This section searches 13 crystals that contain indium for a minimum direct gap of 2.945 eV, with a tolerance of 0.100 eV. The minimum direct gap is calculated for each candidate in turn, with PBEsol in GPAW 26.7.0. Structural relaxation was done beforehand with PBE, a different method from that of the calculations themselves. Already available for all candidates is the mean atomic mass, listed here:

```json
[
  {"candidate": "AlInO3 (C2/m)", "mean atomic mass (u)": 38},
  {"candidate": "Sc3InN4 (P-43m)", "mean atomic mass (u)": 38},
  {"candidate": "ScInO3 (C2/m)", "mean atomic mass (u)": 42},
  {"candidate": "Al3InO6 (R3)", "mean atomic mass (u)": 29},
  {"candidate": "Al5InWO12 (P1)", "mean atomic mass (u)": 33},
  {"candidate": "Sc3InO6 (Cm)", "mean atomic mass (u)": 35},
  {"candidate": "GaInSnO5 (P2/m)", "mean atomic mass (u)": 48},
  {"candidate": "Lu2GaInO6 (P-6m2)", "mean atomic mass (u)": 63},
  {"candidate": "LuYIn2O6 (I-42m)", "mean atomic mass (u)": 59},
  {"candidate": "ScAlIn2O6 (P-6m2)", "mean atomic mass (u)": 40},
  {"candidate": "YScInN3 (I4mm)", "mean atomic mass (u)": 48},
  {"candidate": "Y2ScInN4 (I4/mmm)", "mean atomic mass (u)": 49},
  {"candidate": "ScGa2InO6 (R3)", "mean atomic mass (u)": 40}
]
```

For crystals that contain indium, earlier results suggest that the minimum direct gap is mostly smaller where the mean atomic mass is higher. The choice of candidates follows this trend.

The calculation for Sc3InN4, the first candidate, gives 2.092 eV.

Since the value is too low, the search turns to a lower mean atomic mass, choosing Al3InO6 (29 u). It gives 3.518 eV.

Joining the last two results with a straight line points to a mean atomic mass of roughly 33 u. Of those left, Al5InWO12, at 33 u, is nearest. It gives 2.965 eV.

Since the value is within the tolerance, this crystal is the answer, and no further crystals need to be checked.